The aim is to find the strain along [1-100] under uniaxial stress at which YScAlN3 (P3m1) has a volume per atom of 11.19 Å³, to within 0.01 Å³. Each trial setting is calculated with PET-OMat-S+D3(BJ) using UPET. Runs are available at -0.8, 0, +0.8 and +1.6 % and at no other settings.

We begin at +0.8 % and obtain 11.28 Å³. The value obtained so far is too high. Since stretching a crystal usually gives it more volume, the next run uses -0.8 %, which gives 11.19 Å³. The result is close enough to the target of 11.19 Å³, and no further runs are needed.